At what strain along [110] under uniaxial stress does DyAs (rock salt) have a mean nearest-neighbour distance of 2.886 Å, within 0.001 Å? This is determined by calculation, using MACE-MPA-0 in MACE. Runs are limited to -3.6, -2.4, -1.2 and 0 %, and no intermediate settings are available.

We began at 0 %, which gives 2.914 Å.
The result stands too high, and stretching a crystal usually moves its atoms apart. On that basis −1.2 % is chosen next and gives 2.904 Å.
Drawing a straight line through the two most recent results puts the target near −3.4 %. At −3.6 %, the closest available setting, the result is 2.886 Å.
This is within tolerance of the target, so the search ends after three runs.